Which of these 14 crystals that contain selenium has a band gap of 1.314 eV, within 0.070 eV? The band gap is calculated with PBE+D3(BJ) in GPAW 26.7.0, one candidate at a time. The crystal structures were relaxed with PBE before these calculations. For every candidate, the mean atomic mass is known in advance. Here it is:

| candidate | structure | mean atomic mass (u) |
|---|---|---|
| AgPb4Se4S4 | R3m | 106.2 |
| Cd2SeSO8 | Amm2 | 38.7 |
| Zn2SeS | P3m1 | 60.4 |
| In2SeS | Pmn2_1 | 85.2 |
| Cd2TeSe | R3m | 107.8 |
| Zn2Hg2SeS3 | Pmm2 | 88.4 |
| NaBiP2Se6 | P2_1 | 76.8 |
| Ga2SeS | Pmn2_1 | 62.6 |
| Zn8SeS7 | Pm | 51.7 |
| Al2SeS | Pmn2_1 | 41.2 |
| AlGaSe3 | R-3 | 66.7 |
| MgCd7Te5Se3 | Cm | 105.4 |
| Zn4TeSeS2 | P-4m2 | 66.5 |
| AlGa3Se6 | Cm | 71.0 |

In earlier results for crystals that contain selenium, the ones with a higher mean atomic mass mostly had a smaller band gap. This serves as a guide for the search. The search starts with Cd2SeSO8, which gives 2.106 eV. Since the result is above the target, a crystal with a higher mean atomic mass comes next. Ga2SeS, at 62.6 u, gives 1.286 eV. This is the crystal that was being looked for, so the search ends here.